Calculations with PBE, run in Elk, were set up to find the pressure at which the Fermi velocity of Cu (fcc) reached 10.91 ×10⁵ m/s, give or take 0.01 ×10⁵ m/s. All crystal structures had been relaxed beforehand using PBEsol. Only a fixed set of settings was available for the simulations: 0, 2.5, 5, 7.5 and 10 GPa.

The initial run was made at 10 GPa and gave 11.07 ×10⁵ m/s. The first run had used the setting at one end of the range, and its value came out too high. That left only settings on one side, so the next run used 5 GPa, which gave 10.99 ×10⁵ m/s. Fitting a straight line to the last two runs gave an estimate of about 0.0 GPa. The closest available setting was 0 GPa, and it yielded 10.91 ×10⁵ m/s. The search stopped at 0 GPa, where the value of 10.91 ×10⁵ m/s met the target. It had taken three runs.